The mean nearest-neighbour distance of InAg (P-3m1) should come to 2.8945 Å, within 0.0010 Å. The question is which biaxial strain in the (0001) plane achieves this, and AM05 calculations in SIESTA settle it. The calculations could be run only at 0, +1, +2 and +3 %.

A first run at 0 % returns 2.9193 Å. The first run sat at one end of the range of settings, and its result came out too high. That leaves settings on one side only. The next run, at +2 %, gives 2.9034 Å.

By a linear estimate, the target lies near +3.1 %. The next run uses the closest setting, +3 %. It returns 2.8939 Å. It lies within the tolerance of the target. No further run is needed.

Here are all the runs, in the order they were carried out.

| strain (%) | mean nearest-neighbour distance (Å) |
|---|---|
| 0 | 2.9193 |
| 2 | 2.9034 |
| 3 | 2.8939 |